# Searching crystals of space group I-4 for a wanted band gap

There are 8 crystals of space group I-4 to choose from. We look for one with a band gap of 1.321 eV, within 0.050 eV. The band gap is calculated with rev-vdW-DF2 in VASP, one candidate at a time. The structures used here come from an earlier relaxation with PBEsol.

The following table gives the known mean atomic mass of every candidate.

```
candidate  mean atomic mass (u)
Zn4SiGeO8                 35.02
Ga2CdS4                   54.30
Zn4SiSnO8                 38.31
HfZn4SiO8                 42.58
ZrHf2SiO8                 50.36
MgGa2Se4                  68.52
AlCuGeSe4                 68.43
MgGa2Te4                  96.31
```

For crystals of space group I-4, earlier results link two properties. A higher mean atomic mass mostly comes with a smaller band gap. We pick candidates with this in mind.

The first candidate is MgGa2Se4. Its band gap comes out as 1.873 eV. The result is above the target. The next candidate should have a higher mean atomic mass. We take MgGa2Te4, whose mean atomic mass is 96.31 u. It gives 1.324 eV. This crystal meets the tolerance. The search ends after two runs.